Goal: find the share of Hf replaced by Ti at which the lattice parameter a of HfN (rock salt) reaches 3.17 Å, within 0.01 Å. Calculations with PBEsol in VASP answer this. The settings open to us are limited to 0, 33.3, 66.7 and 100 %.

Run one is at 33.3 % and gives 3.12 Å. The result lies below the target, so a second run at 66.7 % is needed to find the direction. It gives 3.05 Å. A linear estimate from the last two runs points to about 9 %. The closest available setting, 0 %, gives 3.17 Å. This is within the tolerance, so the search ends.